Calculations with r2SCAN in VASP 6.6.1 are used to find the share of Ge replaced by C at which Ge5Sn3 (P-43m) has a density of 5.73 g/cm³. A deviation of up to 0.06 g/cm³ is accepted. Only 0, 20, 60, 80 and 100 % are possible as settings for the runs.

At 60 %, the first value is 6.30 g/cm³. The value lies above the target. Since the direction is not yet known, a second run follows at 20 %. It gives 5.75 g/cm³. This result is close enough to the target, so no further run is needed.